Target: a mean nearest-neighbour distance of 2.1880 Å for NaAgO (half-Heusler), within 0.0050 Å. Setting varied: thickness of a film with (110) faces. Each run is calculated with SevenNet-l3i5 in SevenNet. The set of permitted settings is limited to 4, 6, 8.1 and 10.1 Å.

The initial run is made at 8.1 Å and gives 2.2593 Å.

The value is above the target, and the direction is not yet known. A second run is made at 4 Å, giving 2.1909 Å. The result matches the target 2.1880 Å within the tolerance, so no further runs are needed.